Solving for strain along [100] under uniaxial stress at a prescribed volume per atom of AlGaIn2O6 (Cm)

Target: a volume per atom of 11.970 Å³ within 0.010 Å³ for AlGaIn2O6 (Cm). Variable: strain along [100] under uniaxial stress. Calculations: MACE-MPA-0, MACE 0.3.16. Runs can be made only at -2.4, -1.2, 0, +1.2 and +2.4 %.

The first run is at +1.2 % and gives 12.061 Å³.

Result so far: too high. Known relation: stretching a crystal usually gives it more volume. Next setting accordingly: 0 %. Value: 12.012 Å³.

The last two runs, joined by a straight line, put the target near -1.0 %. Run at -1.2 %, the closest available: 11.965 Å³.

This is within the tolerance, and the search ends.